Aim of this series: the share of Rb replaced by K giving Rb2ClF (Pma2) a volume per atom of 32.57 Å³ within 0.20 Å³, found from runs with PBE in GPAW. The runs were limited to 0, 25, 75 and 100 %. No other settings were possible.

Started at 0 %. Result: 33.05 Å³. The first run had used a setting at one end of the range, and its result was too high. Only settings on one side were left, so 25 % came next. It gave 32.25 Å³. The search ended without a match. The target, 32.57 Å³, lay between the results for 0 % and 25 %, two neighbouring settings, yet both missed it by more than the tolerance. 25 % came closest at 32.25 Å³. Linear interpolation put the target at roughly 15 %.